# Screening crystals of four elements for a target net spin moment per atom

This workflow searches 11 crystals of four elements for a net spin moment per atom of 0.7 μB, accepting results within 0.1 μB. Each candidate is calculated in turn with WC in FLEUR. These calculations start from structures that had already been relaxed with PBEsol.

Each candidate's density of states near the Fermi level has already been calculated. The values are summarised in the table below.

| candidate | structure | DOS within 0.2 eV of the Fermi level (states/eV per atom) |
|---|---|---|
| MnFeNiPt | P4mm | 1.256 |
| CdFeNiPb | P4mm | 0.854 |
| MnCdCoSi | P4mm | 0.389 |
| InFeCuMo | P4mm | 0.800 |
| VMnAsP | P3m1 | 0.709 |
| MnFeCo3Pd3 | R-3m | 0.989 |
| MnCdFePb | P4mm | 0.873 |
| Co3Ni3CuPt | P-4m2 | 1.148 |
| MnAlNiIr | Pmmm | 0.428 |
| MnMoAsP | P3m1 | 0.590 |
| Cs2HfVBr6 | P-3m1 | 0.363 |

Among crystals of four elements, a higher density of states near the Fermi level has mostly gone with a larger net spin moment per atom in earlier results. The search uses this to decide which candidate to try.

For the first candidate, Cs2HfVBr6, the result is 0.1 μB. Since the value is too low, VMnAsP is tried next because of its higher density of states near the Fermi level of 0.709 states/eV per atom. Its result is 0.4 μB. A straight line through the last two results puts the target at a density of states near the Fermi level of about 1.055 states/eV per atom. Of the remaining candidates, MnFeCo3Pd3 comes closest (0.989 states/eV per atom), and it gives 1.5 μB. Drawing a straight line through the two most recent results points to a density of states near the Fermi level near 0.785 states/eV per atom. We therefore try InFeCuMo (0.800 states/eV per atom) and obtain 0.5 μB. A linear estimate from the last two results suggests a density of states near the Fermi level of roughly 0.838 states/eV per atom. The nearest remaining candidate is CdFeNiPb, at 0.854 states/eV per atom, which yields 0.7 μB. With this result inside the tolerance, the crystal sought has been found.